In this protocol the pressure is varied until the density of Al2GaP2N (P3m1), calculated with PBE in VASP, matches 3.252 g/cm³ within 0.009 g/cm³. The setup permits computations at 0, 1.5, 3 and 4.5 GPa, and no further settings are included in the series.

Starting at 0 GPa, we obtain 3.130 g/cm³.

As the current result is too low and pressure raises the density, the search continues on the side this indicates, with 1.5 GPa. That run gives 3.180 g/cm³.

From a straight line through the last two points, the target should lie at about 3.7 GPa. The closest setting that can be used is 3 GPa, which yields 3.228 g/cm³.

Since the previous step was in the right direction but too short, we proceed to 4.5 GPa, where the result is 3.274 g/cm³.

No available setting meets the tolerance. The target of 3.252 g/cm³ lies between the results for the neighbouring settings 3 GPa and 4.5 GPa, but neither comes close enough. The closer of the two is 4.5 GPa, with 3.274 g/cm³, and a straight line between the two results reaches the target at about 3.8 GPa.